# Finding the thickness of a film with (101) faces at which ZrGeSb (P4/nmm) reaches a set mean nearest-neighbour distance

The task is to find the thickness of a film with (101) faces at which ZrGeSb (P4/nmm) has a mean nearest-neighbour distance of 2.7513 Å, within 0.0050 Å. The runs use LDA in CP2K. At settings other than 3.5, 6.9, 10.4 and 13.8 Å, no runs are possible.

Starting at 10.4 Å, the result is 2.7655 Å. That is too high, and one run alone does not show which way to go, so a second run is made at 13.8 Å. It gives 2.7731 Å. The last step went the wrong way, so the next run is at 6.9 Å, on the other side. It gives 2.7521 Å. The search therefore ends here, after three runs, with a result close enough to 2.7513 Å.